We ask at which strain along [010] under uniaxial stress the density of Ga2AsP (Pmc2_1) reaches 4.365 g/cm³, within 0.004 g/cm³, and answer with GFN1-xTB calculations in tblite. We restrict the search to 0, +1.2, +2.4 and +3.6 %, since these are the only settings at which a run is possible.

At +3.6 %, our first run yields 4.311 g/cm³. The value so far is too low. Since stretching a crystal usually lowers its density, we move to +1.2 %, which gives 4.366 g/cm³.

This result meets the target within the tolerance, and the search ends. Interpolating between the runs, we would reach exactly 4.365 g/cm³ at about +1.24 %.